The task: among 13 crystals that contain tin, find one with a density of states near the Fermi level of 0.77 states/eV per atom, within 0.03 states/eV per atom. Each candidate is calculated in turn with WC in GPAW. From earlier calculations, we already have the volume per atom for each candidate:

```
candidate              volume per atom (Å³)
CoSn (CsCl type)                      15.04
AuSn (R-3m)                           22.49
InNiSn (half-Heusler)                 19.31
AuSn (CsCl type)                      21.34
MnPtSn (half-Heusler)                 19.17
Fe6SiSn (R-3m)                        11.88
Zr3Sn (Pm-3n)                         21.59
Pt7Sn (Fm-3m)                         15.69
AuSn (NiAs type)                      22.72
LiInSn (half-Heusler)                 22.38
SiSn (P-6m2)                          26.44
SnAs (rock salt)                      23.36
CuSnPF (P4/mmm)                       16.90
```

Earlier results for crystals that contain tin show a trend. Those with a larger volume per atom mostly have a lower density of states near the Fermi level. This guides the choice.

The search begins with LiInSn. It gives 0.43 states/eV per atom. This falls short. A smaller volume per atom should help, so MnPtSn is tried. Its volume per atom is 19.17 Å³, its result 0.61 states/eV per atom. Next comes a linear estimate: a volume per atom of about 16.32 Å³. That points to CuSnPF, whose volume per atom is 16.90 Å³. It gives 0.14 states/eV per atom. The result for CuSnPF moved away from the target. The rule of thumb failed here. Volume per atom is not all that counts. The search goes on. As the value is too low, the search moved to a smaller volume per atom, taking Fe6SiSn (11.88 Å³). The outcome was 0.75 states/eV per atom. It meets the tolerance. This crystal is the answer, found after four runs.